The aim is to find the biaxial strain in the (0001) plane at which Ag (P6_3/mmc) has a density of 10.60 g/cm³ (tolerance 0.02 g/cm³). Calculations were run with PBEsol in GPAW 26.7.0. The available settings are limited to -1.2, 0, +1.2 and +2.4 %.

Starting at 0 %, the value obtained is 10.75 g/cm³. The value so far is too high. Since stretching a crystal usually lowers its density, the next run used +2.4 %, which gave 10.45 g/cm³.

The last two runs, joined by a straight line, point to about +1.2 %. Taking the nearest available setting, +1.2 %, gives 10.60 g/cm³. The result falls within the tolerance, which completes the search.